# Adjustment of pressure to reach a chosen band gap for NaScHf2O6 (Pmm2)

This section determines the pressure at which the band gap of NaScHf2O6 (Pmm2) reaches 3.12 eV, within 0.01 eV. The answer is obtained from PBEsol calculations in VASP. The available runs are restricted to the settings 0, 1.5, 3 and 4.5 GPa.

A first calculation at 0 GPa gives 2.98 eV. Because the initial run was made at the extreme setting and its value was too low, the search could continue in one direction only. At 3 GPa the value is 3.08 eV. From the last two runs, a linear estimate puts the target at approximately 4.2 GPa. The next run is therefore at 4.5 GPa, the nearest setting available, and gives 3.12 eV. This meets the target within the tolerance, and the search is concluded.